**Finding the strain along a shortest lattice vector under uniaxial stress that gives TiIN (single layer) the wanted work function**

The task was to determine the strain along a shortest lattice vector under uniaxial stress that brings the work function of TiIN (single layer) to 5.44 eV within 0.02 eV. I used PBEsol in CP2K 2026.2 for this. As it stands, we can compute results at 0, +1, +2 and +4 % and at no other settings.

At 0 %, the first calculation gave 5.31 eV. +2 % was tried next, because the first run, made at the end of the range of settings, gave a value that was too low and left candidates on one side only. It gave 5.50 eV. On a straight line through the two latest runs, the target falls at about +1.4 %. The run at +1 %, the closest available, gave 5.41 eV. Neither +1 % nor +2 % gives a result within the tolerance, although these two settings are neighbours and their results lie on either side of 5.44 eV. Of the two, +1 % comes closest with 5.41 eV. Interpolating linearly between them would put 5.44 eV at about +1.3 %.